Among 9 crystals that contain indium, I looked for one with a minimum optical phonon frequency of 110.78 cm⁻¹ to within 4.00 cm⁻¹, running r2SCAN+D3(BJ) in the unnamed code on one candidate after the other.

Earlier calculations give the bulk modulus for every candidate, listed below.

| candidate | structure | bulk modulus (GPa) |
|---|---|---|
| ScInN2 | R-3m | 205.08 |
| ScGaIn2O6 | R3 | 193.05 |
| In2TeSe | R3m | 23.97 |
| AlInCu2O4 | P-3m1 | 161.17 |
| YInO3 | R32 | 164.01 |
| GaInN2 | R-3m | 214.84 |
| YScInN3 | P3m1 | 191.07 |
| Sc3In2N5 | I4/mmm | 206.84 |
| LuInCu2O4 | P-3m1 | 140.53 |

For crystals that contain indium, earlier results link a higher bulk modulus to a higher minimum optical phonon frequency in most cases. This is used to pick the next candidate. The first candidate is ScGaIn2O6, with a minimum optical phonon frequency of 141.54 cm⁻¹. Too high. The next candidate is AlInCu2O4, whose bulk modulus is lower at 161.17 GPa, and it gives 50.97 cm⁻¹. A straight line through the last two results puts the target at a bulk modulus of about 182.22 GPa. Of the remaining candidates, YScInN3 comes closest with 191.07 GPa, and it gives 109.50 cm⁻¹. The value is acceptably close to 110.78 cm⁻¹, which makes this crystal the answer.